Aim: among 14 crystals of three elements, find one with a volume per atom of 15.8 Å³, within 0.9 Å³. Candidates are calculated one by one with PET-OMAD-S in UPET 0.3.1. The mean atomic mass is already known for each candidate:

```
candidate         mean atomic mass (u)
Pb3TeSe2 (Immm)                    151
Al2GaN3 (I4/mmm)                    28
Cs2PbCl6 (Fm-3m)                    76
Ge3PbO8 (Immm)                      46
Ti2CdPb (I4/mmm)                   104
GaAg6Sb (Pmm2)                     105
YRu3Si2 (P6/mmm)                    75
ZnCdTe2 (Pmn2_1)                   108
RbScS2 (R-3m)                       49
Mg4Tl3Ag (Im-3m)                   102
Ba2AsCl (R-3m)                      96
TiMo2B6 (R-3m)                      34
Hf3NbN4 (Cmmm)                      86
SrHfO3 (R3m)                        63
```

Earlier results for crystals of three elements show that a higher mean atomic mass mostly goes with a larger volume per atom. This guides the choice of the next candidate.

First run on TiMo2B6: 8.5 Å³. A higher mean atomic mass should raise the result. Candidate SrHfO3 (63 u) gives 13.8 Å³. A linear estimate through the last two points gives a mean atomic mass of about 74 u. Candidate YRu3Si2 (75 u) is nearest and gives 15.7 Å³. That matches the target within tolerance. The search ends with this crystal.